## Finding the thickness of a hydrogen-capped film with (110) faces at which SiGe (zinc blende) reaches a set electron affinity

This search finds the thickness of a hydrogen-capped film with (110) faces that gives SiGe (zinc blende) an electron affinity of 2.94 eV, within 0.03 eV. Each run is a WC calculation in Quantum ESPRESSO 7.5. The geometries used here were relaxed with PBE in an earlier step. Only the settings 4, 6, 7.9 and 9.9 Å can be computed.

A first calculation at 6 Å returns 3.27 eV. One run cannot show the direction for a value above the target. A run at 9.9 Å is added and gives 3.50 eV.

The change went the wrong way, so the next run is at 4 Å, on the opposite side, yielding 2.94 eV. The result lies close enough to 2.94 eV, within the tolerance, and the search is complete.